Screening crystals of space group Pm for a given Debye temperature

Among 11 crystals of space group Pm, which one has a Debye temperature of 444.9 K, within 10.0 K? MACE-MPA-0 calculations in MACE are run for one candidate at a time. Candidates and their known mean atomic mass:

\begin{tabular}{lr}
\hline
candidate & mean atomic mass (u) \\
\hline
CoPtSi & 94.03 \\
AlGa2InBi2As2 & 106.13 \\
Ga7InAs8 & 75.14 \\
YSc4InN6 & 38.97 \\
Al3GaP2N2 & 30.08 \\
Fe3Ni5 & 57.62 \\
ZrTiV2Co4Si4 & 49.09 \\
Ti7IrSi8 & 47.00 \\
Cs3RbPb4Br12 & 113.59 \\
Si4Ge3Sn2Pb2C5 & 65.13 \\
CoPtIr2Si4 & 93.85 \\
\hline
\end{tabular}

For crystals of space group Pm, earlier results indicate that the Debye temperature is mostly lower where the mean atomic mass is higher. The search uses this to decide which candidate to try.

Starting with Ga7InAs8 gives a Debye temperature of 271.7 K. That is too low. So the next candidate has a lower mean atomic mass: Ti7IrSi8, with 47.00 u. It gives 502.3 K. By a straight line through the two latest results, the target lies near a mean atomic mass of 54.00 u. Fe3Ni5 is closest among the rest, at 57.62 u, and gives 446.2 K. This is the one that was looked for, with the target of 444.9 K met.